# The effective hole mass of crystals of space group I-42m and the search for a target value

Among 8 crystals of space group I-42m, we looked for an effective hole mass of 1.66 mₑ, within 0.05 mₑ. The effective hole mass was computed with PBE in VASP 6.6.1 for one candidate at a time. The structures used here had been relaxed with PBEsol.

Earlier calculations provide the band gap for all candidates. The table lists them.

```
candidate   band gap (eV)
Al2GaBN4              3.1
MgZn2HgTe4            1.0
ZnCu2GeS4             0.5
LaYAl2O6              3.7
HfAl2PbO6             2.4
Zr3TiO8               3.4
ZrTi3O8               2.5
SrZr2PbO6             3.4
```

Among crystals of space group I-42m, a larger band gap mostly goes with a larger effective hole mass, according to earlier results. This trend guided the search.

For MgZn2HgTe4, the first candidate, the effective hole mass is 0.20 mₑ. The result falls short of the target. Zr3TiO8, with its larger band gap of 3.4 eV, gives 1.63 mₑ. Its value matches 1.66 mₑ within the tolerance, so this crystal is the one we looked for.